# SiSe2 (Ibam): strain along [001] under uniaxial stress required for a target mean nearest-neighbour distance

At what strain along [001] under uniaxial stress does the mean nearest-neighbour distance of SiSe2 (Ibam) come to 2.273 Å, within 0.001 Å? This is settled by calculations with r2SCAN+D3(BJ) in VASP. Calculations are available only at -3.6, -2.4, -1.2 and 0 %.

The first run, at 0 %, gives 2.280 Å. The result is too high, and because stretching a crystal usually moves its atoms apart, the search moves to -1.2 %, where the value is 2.276 Å.

By a linear estimate from the last two runs, the target lies at about -2.1 %. The nearest setting, -2.4 %, yields 2.273 Å. The result meets the target of 2.273 Å within the tolerance, so the search stops here.